**Selection of a crystal from crystals of space group Cm that contain sulfur by its formation energy**

Target: a formation energy of -0.418 eV/atom, within 0.010 eV/atom. Candidates: 11 crystals of space group Cm that contain sulfur. Each is calculated in turn with PBE+D3(BJ) in Quantum ESPRESSO.

The table lists the known mean atomic mass of each candidate.

<table>
<tr><th>candidate</th><th>mean atomic mass (u)</th></tr>
<tr><td>Bi3Sb3Te6SeS2</td><td>126.73</td></tr>
<tr><td>BiSb2AsTe4S2</td><td>110.19</td></tr>
<tr><td>Bi2Sb2Te4SeS</td><td>128.29</td></tr>
<tr><td>Sb4Te3S3</td><td>96.60</td></tr>
<tr><td>AlGaInSe2S</td><td>66.92</td></tr>
<tr><td>In6TeSe4S</td><td>97.04</td></tr>
<tr><td>Sb4SeS5</td><td>72.63</td></tr>
<tr><td>Sn3Se4S2</td><td>81.79</td></tr>
<tr><td>SnSeS</td><td>76.58</td></tr>
<tr><td>In4Te3S3</td><td>93.83</td></tr>
<tr><td>Bi3Sb3Te6Se2S</td><td>129.85</td></tr>
</table>

The choice of candidates relies on earlier results for crystals of space group Cm that contain sulfur. There, the formation energy mostly rises with the mean atomic mass. Those with a higher mean atomic mass mostly have a higher formation energy.

Sb4Te3S3 is calculated first. It gives -0.186 eV/atom. Too high. The next pick is AlGaInSe2S, whose mean atomic mass is lower, at 66.92 u. It gives -0.630 eV/atom. By a straight line through the last two points, the target needs a mean atomic mass of about 81.09 u. Of the remaining crystals, Sn3Se4S2 is closest with 81.79 u. It yields -0.415 eV/atom. This crystal is the one sought. The search ends after three runs.